Which of 13 crystals of three elements has a minimum direct gap of 8.201 eV, within 0.400 eV? The minimum direct gap is calculated for one candidate at a time with G0W0@r2SCAN in VASP. All calculations start from geometries previously relaxed with r2SCAN. Each candidate is listed below together with its known mean atomic mass.

```
candidate	structure	mean atomic mass (u)
AlIn6Sb7	R3	112
Nb2MoO8	Cmm2	37
LiInO2	I4_1/amd	38
B2AsP	Cm	32
PNO	Cc	20
Li2SiF6	P321	17
HfZnO3	R-3	58
Al2Ga3P5	Imm2	42
PtSnSe4	Imma	105
Li2GeF6	P321	22
IrSbSe	P2_13	131
GaAl3N4	P-43m	26
W3MoO12	I4mm	52
```

For crystals of three elements, previous results indicate that the minimum direct gap is mostly smaller where the mean atomic mass is higher. The choice of candidates is guided accordingly.

Calculation begins with PtSnSe4, which gives 1.083 eV. The result is too low, so a crystal with a lower mean atomic mass is taken next: LiInO2, with a mean atomic mass of 38 u. It gives 4.178 eV. The last value being too low, Li2SiF6 follows, with a lower mean atomic mass of 17 u. It returns 13.470 eV. The last value being too high, Nb2MoO8 follows, with a higher mean atomic mass of 37 u. It returns 2.907 eV. Drawing a straight line through the last two points gives a mean atomic mass of approximately 27 u. Among the candidates not yet calculated, GaAl3N4 (26 u) is nearest, and it gives 4.922 eV. The value lies below the target. Moving to a lower mean atomic mass, the next choice is PNO (mean atomic mass: 20 u), with the result 8.367 eV. Since the value is sufficiently close to the target of 8.201 eV, this is the crystal that was being looked for. The search required six runs.